Sequential r2SCAN calculations in VASP 6.6.1 are used to identify, among 12 crystals of the CsCl type, a crystal with a density of 17.02 g/cm³ within 0.40 g/cm³. Known values of mean atomic mass for all candidates are as follows.

| candidate | mean atomic mass (u) |
|---|---|
| AlRh | 65 |
| YTl | 147 |
| AlO | 21 |
| KCl | 37 |
| AlPt | 111 |
| AlRu | 64 |
| FePt | 125 |
| GdZn | 111 |
| PdOs | 148 |
| TiPd | 77 |
| HfN | 96 |
| NiCl | 47 |

Earlier results for crystals of the CsCl type show that a higher mean atomic mass mostly accompanies a higher density. This trend guides the choice of candidates. The first calculation, for FePt, yields 14.67 g/cm³. The last value lies below the target. Moving to a higher mean atomic mass, YTl (147 u) is calculated, and 9.03 g/cm³ is obtained. The rule of thumb fails for YTl, showing that mean atomic mass is an incomplete guide. Further candidates are evaluated. Being below the target, this pointed towards a higher mean atomic mass, so I took PdOs next, with a mean atomic mass of 148 u, and got 16.91 g/cm³. This crystal is therefore identified as the one sought, and no further candidates are examined.